The question: which of 12 crystals that contain cadmium has a minimum direct gap of 2.372 eV, within 0.070 eV? The minimum direct gap is calculated with PW91 in FLEUR, for one candidate at a time. The calculations used structures already relaxed with a different method, PBEsol. The mean atomic mass is already known for every candidate. It is listed below.

```
candidate,mean atomic mass (u)
ZnCd2SeS2 (Imm2),72
ZnCdSe2 (R3m),84
ZnCdTe2 (R3m),108
Cd2HgTe3 (I-4m2),135
Mg4ZnCdO6 (P-3m1),31
MgZnCdS3 (P3m1),50
MgCd2SeS2 (Imm2),65
ZnCdSeS (R3m),72
ZnCdTeSe (P3m1),96
Al2CdS4 (I-4),42
Mg2ZnCdO4 (P4/mmm),36
CdSe (zinc blende),96
```

Among crystals that contain cadmium, a higher mean atomic mass mostly goes with a smaller minimum direct gap. We use this to choose the next candidate. The first candidate is CdSe. Its minimum direct gap comes out at 0.557 eV. This is below the target. Next comes Mg2ZnCdO4, whose mean atomic mass is lower: 36 u. It gives 2.328 eV. That is the crystal we wanted. It took two runs.